Goal: the pressure at which In2TeS (R-3m) has a volume per atom of 26.1 Å³, within 0.1 Å³. Calculations with PBE in VASP 6.6.1. Only 0, 0.5, 1 and 1.5 GPa are available as settings.

Run 1, at 0 GPa, gives 26.9 Å³. Pressure lowers the volume per atom. With the value too high, this points to 0.5 GPa, which gives 26.6 Å³.

A straight line through the last two results points to about 1.33 GPa. 1.5 GPa is the nearest setting and gives 26.1 Å³. The target of 26.1 Å³ is met within tolerance, so the search stops here.